Among 14 crystals of four elements, a longitudinal speed of sound of 4.295 km/s, within 0.100 km/s, is sought. Each candidate is calculated in turn with PET-OMat-S in UPET. The mean nearest-neighbour distance of each candidate, known from earlier calculations, is listed below.

| candidate | mean nearest-neighbour distance (Å) |
|---|---|
| MnFeNi5Pt (Immm) | 2.51 |
| HfTiSi2Ge2 (F222) | 2.64 |
| AlIn2B2Sb5 (C222_1) | 2.49 |
| Y2TiCuO6 (P2_1/m) | 2.02 |
| ScAl2GaN4 (P-42m) | 1.95 |
| TiTaNbN3 (P3m1) | 2.16 |
| HfTaNbN3 (P2_1/m) | 2.20 |
| ZrHfTi2Si4 (Pm) | 2.54 |
| LaPrAl2Si2 (Imm2) | 2.72 |
| Zn3InSe3S (P4/mmm) | 2.69 |
| MgZn3CdSe5 (Imm2) | 2.52 |
| In2WMoAs2 (C2/m) | 2.75 |
| HfTi3AlN3 (P-3m1) | 2.22 |
| Zr3Hf3AlSn (R-3) | 2.84 |

Earlier results for crystals of four elements show that a larger mean nearest-neighbour distance mostly goes with a lower longitudinal speed of sound. This guides the choice of candidates.

The search starts with HfTi3AlN3, which gives 7.252 km/s.

This is too high, so the next candidate has a larger mean nearest-neighbour distance: Zr3Hf3AlSn, with 2.84 Å. It gives 4.135 km/s.

Following a linear estimate, the target should lie at a mean nearest-neighbour distance of about 2.81 Å. No remaining crystal is closer to this than In2WMoAs2, at 2.75 Å. Its result is 4.059 km/s.

The result for In2WMoAs2 moved away from the target, against the rule of thumb, so mean nearest-neighbour distance is not all that counts. With the result too low, the search moves to Zn3InSe3S, whose mean nearest-neighbour distance of 2.69 Å is smaller, and obtains 4.228 km/s.

That is close enough to the target, and this crystal is the one looked for.